# Effect of thickness of a film with (110) faces on the electron affinity of GaP (zinc blende)

At what thickness of a film with (110) faces does the electron affinity of GaP (zinc blende) come to 4.421 eV, within 0.006 eV? Calculations with rSCAN in GPAW answer this. Structures had previously been relaxed with PBEsol. The runs are restricted to 5.8, 9.6, 13.5 and 17.3 Å.

Initially, at 9.6 Å, the value is 4.438 eV. The result exceeds the target, and a single run fixes no direction, so a trial at 5.8 Å is made, giving 5.092 eV. Reversing direction, the next run at 17.3 Å yields 4.306 eV. With the target bracketed by 9.6 Å and 17.3 Å, a run at 13.5 Å yields 4.423 eV. This meets the target within the tolerance and concludes the search.